At which pressure does the density of Si2Ge3Sn2C (R3m) reach 4.97 g/cm³, within 0.01 g/cm³? Calculations with r2SCAN in VASP 6.6.1 answer this. Sampling is restricted to 0, 1, 2 and 3 GPa, with nothing in between.

First run: 0 GPa, giving 4.93 g/cm³.

Next is 1 GPa, chosen because pressure raises the density and the value so far is too low. It gives 4.99 g/cm³. The search ends without a match. Results for 0 GPa and 1 GPa, which are neighbours among the available settings, lie on either side of 4.97 g/cm³, yet both fall outside the tolerance. The nearer one is 1 GPa, with 4.99 g/cm³. Linear interpolation puts the target at roughly 0.7 GPa.